For SiGe3 (R-3m), which biaxial strain in the (0001) plane gives a volume per atom of 22.937 Å³, to within 0.040 Å³? Calculations with SevenNet-0, run in SevenNet, will tell us. Calculations are possible at 0, +1, +2 and +3 %, but not at any setting in between.

The first run, at +2 %, gives 23.203 Å³. The current value is too high, and stretching a crystal usually gives it more volume. This points towards +1 %, where the result is 22.959 Å³. This is within the tolerance, so the search stops here.